Using LDA in VASP 6.6.1, we search for the biaxial strain in its plane that brings the mean nearest-neighbour distance of GeSe (single layer) to 2.5072 Å, accepting any result within 0.0010 Å. The setup allows runs at -3, -1.5, 0, +1.5 and +3 % only, and nothing in between.

Our first calculation was done at +1.5 %. It gives 2.4964 Å.

That is too low, and one run does not tell us which way to go, so we made a second run at +3 %. It gives 2.4917 Å.

A linear estimate from the two most recent runs gives about -1.9 %. The nearest available setting is -1.5 %, which yields 2.5078 Å.

That meets the target of 2.5072 Å within the tolerance, which ends the search after three runs.